We searched for the biaxial strain in the (0001) plane that brought the density of LiPF6 (R-3) to 2.65 g/cm³, within 0.01 g/cm³, using PBE calculations in Quantum ESPRESSO. Runs could be carried out only at 0, +1, +2 and +3 %.

We started at +1 %, which gave 2.61 g/cm³. The result was too low, and it is known that stretching a crystal usually lowers its density. The search therefore moved to 0 %, which gave 2.66 g/cm³.

The search ended at 0 %, where the result of 2.66 g/cm³ met the target. It had taken two runs. An interpolation between the runs gave about +0.20 % as the setting for exactly 2.65 g/cm³.